Which of 8 sheets that contain selenium has an electron affinity of 5.6 eV, within 0.1 eV? To answer this, the electron affinity is calculated with revTPSS in VASP 6.6.1 for one candidate after another. The calculations were performed on crystal structures previously relaxed with PBE+D3(BJ). The following table gives the band gap of the candidates, based on earlier calculations.

```
candidate,form,band gap (eV)
WSe2,4 layers,1.006
HfSe2,single layer,0.559
Ga3In3Te2Se4,single layer,1.601
GeSn2Se6,2 layers,0.317
WMoSe4,2 layers,1.136
Zr2Se3S,single layer,0.475
MoSe2,2 layers,1.104
InSe,2 layers,1.225
```

For sheets that contain selenium, earlier results indicate that the electron affinity is mostly smaller where the band gap is larger. The choice of candidates follows this trend.

Starting with Ga3In3Te2Se4, the calculated electron affinity is 4.0 eV. That is too low. A candidate with a smaller band gap is needed, so HfSe2 (0.559 eV) comes next and gives 5.0 eV. Since the value is too low, the next choice is GeSn2Se6, with a smaller band gap of 0.317 eV. The result is 5.5 eV. The result lies within the tolerance, which makes this the crystal the search set out to find.